So here's the problem: of 10 crystals of three elements, which one has a minimum direct gap of 3.686 eV, to within 0.100 eV? We'll compute the minimum direct gap one candidate at a time, with HSE06+D3(BJ) in the unnamed plane-wave code. We took the structures as relaxed with r2SCAN+D3(BJ) and then ran the calculations on them.

Here's the mean atomic mass of each candidate, known before we start.

| candidate | mean atomic mass (u) |
|---|---|
| H2C7O6 (P-1) | 12 |
| Zn2In2S5 (R3m) | 58 |
| Ge3As2P (C2/m) | 66 |
| AuC2N3 (Cmcm) | 44 |
| Pt2Sn3S10 (C2/m) | 71 |
| TiGeTe6 (C2/m) | 111 |
| Te3H8C16 (P2_12_12_1) | 22 |
| Sn4Se7S (Cm) | 88 |
| H8C16S3 (P2_12_12_1) | 11 |
| Nb2Sn3S10 (C2/m) | 58 |

The choice is guided by earlier results for crystals of three elements, in which a higher mean atomic mass mostly came with a smaller minimum direct gap.

We start with Sn4Se7S, and its minimum direct gap comes out at 1.465 eV. The value is below the target, so we move to Te3H8C16, with its lower mean atomic mass of 22 u. It gives 2.785 eV. The result is below the target, so we pick a crystal with a lower mean atomic mass, namely H8C16S3 at 11 u, and get 3.685 eV. So this crystal is the match, and the search ends after three runs.